We want to find, among 15 films with (100) faces, one whose ionisation energy is 4.66 eV to within 0.09 eV. Each candidate is calculated in turn with PBE in VASP 6.6.1. We begin from the band gap of each candidate, known from earlier calculations and shown in the table below.

<table>
<tr><th>candidate</th><th>crystal structure</th><th>film</th><th>band gap (eV)</th></tr>
<tr><td>TiSnAs2Te2(100)</td><td>Imm2</td><td>3.6 Å</td><td>0.6</td></tr>
<tr><td>GaIn2N3(100)</td><td>I-4m2</td><td>5.2 Å</td><td>0.5</td></tr>
<tr><td>Ti2O3(100)</td><td>Pnma</td><td>3.9 Å</td><td>0.5</td></tr>
<tr><td>CoSbS(100)</td><td>Pmn2_1</td><td>3.6 Å</td><td>0.2</td></tr>
<tr><td>Zn4HgTeSe4(100)</td><td>Imm2</td><td>4.2 Å</td><td>1.7</td></tr>
<tr><td>TiO2(100)</td><td>rutile</td><td>13.9 Å</td><td>2.2</td></tr>
<tr><td>Si2Ge3Sn(100)</td><td>I-4m2</td><td>4.1 Å, H-capped</td><td>1.4</td></tr>
<tr><td>AlGa4As5(100)</td><td>I-4</td><td>13.6 Å</td><td>0.9</td></tr>
<tr><td>SiGe5(100)</td><td>Imm2</td><td>6.1 Å, H-capped</td><td>1.3</td></tr>
<tr><td>HfO2(100)</td><td>I4_1/amd</td><td>8.0 Å</td><td>4.2</td></tr>
<tr><td>Al2GaAs2P(100)</td><td>I-4m2</td><td>6.0 Å</td><td>0.3</td></tr>
<tr><td>Zn4BeSe5(100)</td><td>I-4m2</td><td>5.9 Å</td><td>1.8</td></tr>
<tr><td>In5As2P3(100)</td><td>I-4m2</td><td>4.3 Å</td><td>1.6</td></tr>
<tr><td>MgZn3Cd2O6(100)</td><td>C2</td><td>15.2 Å</td><td>0.9</td></tr>
<tr><td>Ga2SeS2(100)</td><td>Imm2</td><td>5.6 Å</td><td>1.7</td></tr>
</table>

Earlier results help here. Among films with (100) faces, those whose band gap is larger mostly have an ionisation energy that is higher, and this guides the choice. The first candidate is AlGa4As5(100), and its ionisation energy comes out as 4.44 eV. The value lies below the target, so the next candidate should have a larger band gap. We choose SiGe5(100) (1.3 eV) and obtain 4.68 eV. It matches the target of 4.66 eV, and the search stops with this crystal.